Here the question is which of 12 crystals that contain aluminium gives a band gap of 3.02 eV. A deviation of 0.05 eV is allowed. The band gap is calculated candidate by candidate, using PBE+D3 in CP2K 2026.2.

Earlier calculations give the mean nearest-neighbour distance of each candidate. The table lists them.

| candidate | structure | mean nearest-neighbour distance (Å) |
|---|---|---|
| Al2SbAs | P3m1 | 2.5348 |
| AlTlAsP | P3m1 | 2.5070 |
| AlB5As6 | P-62m | 2.0002 |
| AlIn3As3N | P3m1 | 2.3764 |
| Al6AsP5 | P3m1 | 2.3789 |
| MgAl7 | P-6m2 | 2.8298 |
| AlGa4As5 | R3m | 2.4703 |
| AlInSbAs | R3m | 2.6331 |
| AlB3N4 | R3m | 1.5799 |
| AlGaIn2AsP3 | Pmm2 | 2.4466 |
| Al3Sb2As | P3m1 | 2.5775 |
| AlGaIn2N4 | I-4 | 1.9818 |

For crystals that contain aluminium, earlier results link two properties. When the mean nearest-neighbour distance is larger, the band gap is mostly smaller. The search follows this trend.

The first calculation is for MgAl7. It gives a band gap of 0.00 eV.

Too low. The next candidate needs a smaller mean nearest-neighbour distance. That is AlB3N4, at 1.5799 Å. Its result is 2.99 eV.

That is close enough to 3.02 eV. So this crystal is the answer. It took two runs.